Among 10 sheets that contain iodine, I searched for one with an ionisation energy of 7.060 eV, within 0.100 eV. The calculations used PBE0@PBE in GPAW, one candidate per run. The geometries come from an earlier relaxation with PBE+D3(BJ). That is not the method behind the values here. The band gap of every candidate is already known from earlier calculations. I have listed them below.

```
candidate	form	band gap (eV)
BiSbI6	single layer	3.61
IO3	2 layers	4.06
PbI2	2 layers	3.83
YIO	single layer	5.31
MgCdI4	single layer	3.98
LiIO4	3 layers	4.78
BiI3	3 layers	3.76
NaGeI3	single layer	4.37
MgPb3I8	2 layers	3.90
TeI	single layer	2.21
```

Earlier results for sheets that contain iodine show that those with a larger band gap mostly have a higher ionisation energy. I used that to choose among the candidates.

BiI3 came first. Its ionisation energy is 7.197 eV. The result is above the target. I moved to a crystal with a smaller band gap, BiSbI6 with 3.61 eV. It comes out at 6.986 eV. So this is the crystal that meets 7.060 eV.